Calculations with LDA in the unnamed code are carried out at several settings of pressure in order to determine where the lattice parameter a of Ti2Fe4SnC (P4/mmm) reaches 3.898 Å, within 0.005 Å. Calculations are available only at the following settings: 0, 2.5, 5 and 10 GPa.

A first calculation is carried out at 0 GPa. It gives 3.937 Å. The present value is too high. As pressure usually shortens the lattice parameters, the appropriate next setting is 5 GPa. The calculation at this setting gives 3.912 Å.

From the last two points, a linear estimate puts the target at roughly 7.8 GPa. Using 10 GPa, the nearest available setting, the calculation gives 3.888 Å. For the neighbouring settings 5 GPa and 10 GPa, the calculated values enclose the target of 3.898 Å. Neither is within the tolerance, so the search closes without a result. The closest value, 3.888 Å, belongs to 10 GPa, and a linear estimate places the target near 7.9 GPa.